# Finding the pressure that gives MgTiO3 (I4/mcm) a chosen lattice parameter a

For MgTiO3 (I4/mcm), the task is to locate the pressure that gives a lattice parameter a of 5.2856 Å, with a tolerance of 0.0040 Å. The runs are done with MACE-MPA-0 in MACE. The calculations can only be run at the following settings: 0, 2, 4 and 6 GPa.

We start at 0 GPa and obtain 5.3343 Å. As pressure usually shortens the lattice parameters, and the present value is too high, the search moves towards 2 GPa. With this setting we obtain 5.3093 Å.

The linear estimate from the last two runs is about 3.9 GPa. The nearest available setting is 4 GPa, and there the value is 5.2857 Å. Since this lies within the tolerance, no further runs are needed. In total the search took three runs.